Target: a minimum direct gap of 0.490 eV within 0.080 eV, among 8 crystals that contain gallium. Each candidate was calculated individually with rVV10 using Quantum ESPRESSO. Atomic positions and cell parameters were taken from earlier relaxations with PBE. Each candidate is listed below with its mean atomic mass, which was available before the search.

```
candidate  structure  mean atomic mass (u)
Sc2GaN3         Immm                  33.6
GaCuS2         I-42d                  49.3
YAl2GaO6         R32                  30.9
GaAl3N4         Pmm2                  25.8
YAlGa2N4          Pm                  38.9
AlGaSbP         Pmm2                  62.4
Sc2GaInN4       Cmmm                  41.3
Ga3InP4          R3m                  56.0
```

Among crystals that contain gallium, a higher mean atomic mass has mostly gone with a smaller minimum direct gap in earlier results, and the selection was made accordingly.

First, GaAl3N4 was calculated. The result is 2.326 eV. Since the value exceeds the target, GaCuS2 was taken next because of its higher mean atomic mass of 49.3 u. The result is 0.471 eV. With this result within the tolerance, the search is complete. It required two runs.